The aim is to find the biaxial strain in the (0001) plane at which the volume per atom of AlIn2B5N8 (P3m1) reaches 8.98 Å³, within 0.03 Å³, using PBE calculations in Quantum ESPRESSO 7.5. For now, the runs are limited to the settings -2, -1, 0, +1 and +2 %.

At 0 %, the first result is 8.71 Å³.

So far the result is too low. It is known that stretching a crystal usually gives it more volume. Following this, the search moves to +1 % and obtains 8.85 Å³.

Next, +2 % is chosen as the setting nearest to +1.9 %, where a straight line through the last two runs meets the target. It gives 9.00 Å³.

The target is reached at +2 %, with 9.00 Å³. In total, three runs were needed.

All of the runs mentioned above appear in the following table, in the order they were carried out.

| strain (%) | volume per atom (Å³) |
|---|---|
| 0 | 8.71 |
| 1 | 8.85 |
| 2 | 9.00 |